### Finding the biaxial strain in the (0001) plane that gives MnO (R-3m) the wanted band gap

We want to find the biaxial strain in the (0001) plane that brings the band gap of MnO (R-3m) to 0.76 eV, within 0.01 eV. The band gap is calculated with PBE, using the unnamed plane-wave code. The available settings are limited to 0, +1.5, +3 and +4.5 %, and no runs are possible between or beyond them.

Starting at 0 %, the calculation gives 0.85 eV.

The starting setting sat at the edge of what is available, and the value it produced is too high. That leaves only settings on one side. Running +1.5 % next gives 0.80 eV.

The straight line through the last two points crosses the target at about +2.7 %. Running at +3 %, the closest available setting, gives 0.74 eV.

The search ends without a setting inside the tolerance. Settings +1.5 % and +3 % are neighbours, and their results bracket 0.76 eV without either falling within range. Of the two, +3 % comes closest with 0.74 eV. Interpolating linearly between them puts the target at about +2.5 %.

The following table gives each run in turn, in the same order as the calculations were done.

```
strain (%)	band gap (eV)
0	0.85
1.5	0.80
3	0.74
```